## Finding a crystal with the right minimum direct gap among crystals that contain indium

We have 9 crystals that contain indium and want the one whose minimum direct gap is 2.5 eV, within 0.1 eV. Each candidate gets its own PBE+D4 calculation in CP2K 2026.2, one after another. The geometries used here come from an earlier relaxation with PBE. Here is the mean atomic mass for each candidate, known before we start:

| candidate | mean atomic mass (u) |
|---|---|
| AlGa2InO6 (Cm) | 37.72 |
| AlGa2InO6 (R3) | 37.72 |
| InGaZnO4 (R3m) | 44.85 |
| Ga2InAsP2 (Imm2) | 65.19 |
| Al2Ga5InP8 (Cm) | 47.82 |
| LuInO3 (C2/m) | 67.56 |
| Al2InP3 (P3m1) | 43.62 |
| AlInHgTe2Se2 (C2) | 107.93 |
| Al3InN4 (P-43m) | 31.47 |

We lean on earlier results for crystals that contain indium here, which show that those with a higher mean atomic mass mostly have a smaller minimum direct gap.

We start with Al2Ga5InP8, and its minimum direct gap comes out as 1.2 eV.

The value is too low. The next choice is therefore Al3InN4, which has a lower mean atomic mass of 31.47 u, and its result is 2.5 eV.

This is the one we wanted, and the search ends after two runs.